## The biaxial strain in the (001) plane at which Co3NiSi8 (C2/m) reaches a given strain normal to the plane

The question here is what biaxial strain in the (001) plane brings the strain normal to the plane of Co3NiSi8 (C2/m) to 0.61 %, within 0.10 %. Runs with PBE in CP2K 2026.2 are used to find it. Within this data set, results can only be looked up at -1, -0.5, +0.5 and +1 %.

The first setting tried is +0.5 %, and the result is -0.52 %. We know that a crystal that is stretched in a plane usually gets thinner across it. With the value so far too low, the next run is placed at -0.5 %. It gives 0.55 %. Since this falls within the tolerance, the search is complete.